Screening films that contain potassium for a target surface energy

Task: among 13 films that contain potassium, locate one whose surface energy lies within 0.02 J/m² of 0.20 J/m². Each candidate gets its own PBE calculation in VASP. Earlier calculations give the mean nearest-neighbour distance for each candidate, listed in the table below.

<table>
<tr><th>candidate</th><th>crystal structure</th><th>film</th><th>mean nearest-neighbour distance (Å)</th></tr>
<tr><td>KNaTe(001)</td><td>Pnma</td><td>4.7 Å</td><td>3.1411</td></tr>
<tr><td>KCO2(010)</td><td>Pbam</td><td>16.6 Å</td><td>1.6534</td></tr>
<tr><td>K2TaAgS4(010)</td><td>Fddd</td><td>16.9 Å</td><td>2.5648</td></tr>
<tr><td>KSbS2(001)</td><td>C2/c</td><td>5.9 Å</td><td>2.6228</td></tr>
<tr><td>KTlI2(110)</td><td>P4/mmm</td><td>15.3 Å</td><td>3.6223</td></tr>
<tr><td>KMgSb(100)</td><td>P4/nmm</td><td>14.5 Å</td><td>3.1078</td></tr>
<tr><td>Cs2KScCl6(110)</td><td>Fm-3m</td><td>11.7 Å</td><td>2.7850</td></tr>
<tr><td>RbKLa2Te4(010)</td><td>C2/m</td><td>4.7 Å</td><td>3.2047</td></tr>
<tr><td>KLaTi2O6(100)</td><td>I-42m</td><td>5.5 Å</td><td>1.9883</td></tr>
<tr><td>CsKTe3(110)</td><td>Cmc2_1</td><td>6.9 Å</td><td>3.1490</td></tr>
<tr><td>KMgAs(100)</td><td>P4/nmm</td><td>4.6 Å</td><td>2.8123</td></tr>
<tr><td>K2S(111)</td><td>antifluorite</td><td>4.3 Å</td><td>3.2311</td></tr>
<tr><td>KLi2PS4(100)</td><td>I-42m</td><td>16.3 Å</td><td>2.3068</td></tr>
</table>

Within films that contain potassium, earlier results show that a larger mean nearest-neighbour distance mostly means a lower surface energy. The search relies on this rule for these crystals only.

Starting candidate KMgSb(100). Result: 0.41 J/m².

The result lies above the target. Next is KTlI2(110), whose mean nearest-neighbour distance is larger (3.6223 Å), and it yields 0.10 J/m².

Linear estimate: a mean nearest-neighbour distance of about 3.4563 Å. Nearest remaining candidate: K2S(111) (3.2311 Å). Result: 0.17 J/m².

A straight line through the last two results puts the target at a mean nearest-neighbour distance of about 3.0634 Å. Of the candidates left, KNaTe(001) comes nearest (3.1411 Å) and gives 0.21 J/m².

This is the crystal we want, and the search ends.